Which number of layers gives Sn2SeS3 (Cm) a minimum direct gap of 1.169 eV, within 0.020 eV? Each run is an r2SCAN+D3(BJ) calculation in VASP. Only the settings 1, 2, 3 and 4 layers are open for runs.

Run 1 at 1 layer yields 1.538 eV.

The first run used a setting at one end of the available range, and its value came out too high. Only settings on one side remain, so the next run uses 3 layers. It gives 1.300 eV.

Right direction, not far enough. Next at 4 layers: 1.164 eV.

This meets the target within the tolerance, and no further runs are needed.